**Search among crystals of space group R-3m that contain mercury for a given longitudinal speed of sound**

The question is which of 8 crystals of space group R-3m that contain mercury has a longitudinal speed of sound of 3.50 km/s, within 0.04 km/s. The longitudinal speed of sound is calculated with MACE-MPA-0 in MACE, one candidate after the other. The table lists the mean atomic mass of each candidate. These values are already known.

| candidate | mean atomic mass (u) |
|---|---|
| Zn2HgO3 | 63 |
| Y4CdAgHg2 | 122 |
| Hg2SeS | 128 |
| LuYHg6 | 183 |
| Li4HgP2 | 41 |
| CaLi4HgSn2 | 63 |
| Y4GaAgHg2 | 117 |
| HgPb2B2O6 | 67 |

In earlier results for crystals of space group R-3m that contain mercury, the mean atomic mass and the longitudinal speed of sound mostly move in opposite directions. A higher mean atomic mass points to a lower longitudinal speed of sound. This guides the search. First we calculate LuYHg6. The longitudinal speed of sound is 2.34 km/s. This falls short. The next candidate, Y4GaAgHg2, has a lower mean atomic mass of 117 u. Its result is 3.49 km/s. The search is complete. This is the crystal it was looking for.